# Dependence of the static permittivity of GeO2 (rutile) on pressure

The question addressed is at which pressure the static permittivity of GeO2 (rutile) comes to 11.80, within 0.07. It is answered with LDA calculations in VASP. Runs are possible only at the following settings: 0, 4, 8, 12 and 16 GPa.

At 0 GPa, a value of 12.90 is obtained in the first run. 4 GPa was chosen next and gave 12.45. It was selected because the first run, made at an extreme setting, gave a value that was too high, which leaves only the settings on one side.

A straight-line estimate through the last two points gives about 9.8 GPa. The nearest available setting is 8 GPa, and it yields 12.08. A linear estimate from the last two runs places the target at about 11.0 GPa. The run is made at 12 GPa, the nearest available setting, and gives 11.78. The result is close enough to 11.80, so the search is ended. In total, four runs were made.